For Y2Ti2O7 (Fd-3m), the biaxial strain in the (111) plane is adjusted until the strain normal to the plane comes to -1.1 %, within 0.1 %. The strain normal to the plane is calculated with r2SCAN in the unnamed plane-wave code. Runs are available only at -1.6, -0.8, +0.8 and +1.6 %.

Run one is at -0.8 % and gives 0.6 %. So far the result is too high. Because a crystal that is stretched in a plane usually gets thinner across it, the search moved to +0.8 %. That run gave -0.6 %. The last two runs, joined by a straight line, point to about +1.47 %. The next run is at +1.6 %, the nearest setting. It gives -1.2 %. No further runs are needed. The tolerance is met.